## Finding the strain along [001] under uniaxial stress that gives InTlBrCl (P4mm) a set volume per atom

We sought the strain along [001] under uniaxial stress at which the volume per atom of InTlBrCl (P4mm) reached 31.763 Å³ to within 0.040 Å³, using PBE calculations in VASP 6.6.1. Only the settings -1, 0, +1 and +2 % were accessible to the calculations.

A first run at 0 % gave 31.521 Å³. +2 % came next and gave 32.033 Å³. It was chosen because the value had been too low and stretching a crystal usually gives it more volume. A linear estimate from the last two runs put the target near +0.9 %, so we ran at +1 %, the closest setting available. It gave 31.761 Å³. The value was within the tolerance, which ended the search.